## Value of pressure giving a required lattice parameter c for CsPbI2Cl (Pmmm)

For CsPbI2Cl (Pmmm), the pressure is varied until the lattice parameter c is 8.509 Å within 0.030 Å. All runs use PBE in Quantum ESPRESSO. Calculations can be run at 0, 1, 2, 3 and 4 GPa only.

The search starts at 0 GPa, with a result of 8.577 Å. The value so far is too high. Since pressure usually shortens the lattice parameters, the next run uses 2 GPa, which gives 8.336 Å. The last two runs, joined by a straight line, put the target at about 0.6 GPa. The run at 1 GPa, nearest available, gives 8.431 Å. No available setting gives 8.509 Å within the tolerance. It falls between the results for 0 GPa and 1 GPa, and the closer of these is 0 GPa, with 8.577 Å. Linear interpolation suggests about 0.5 GPa.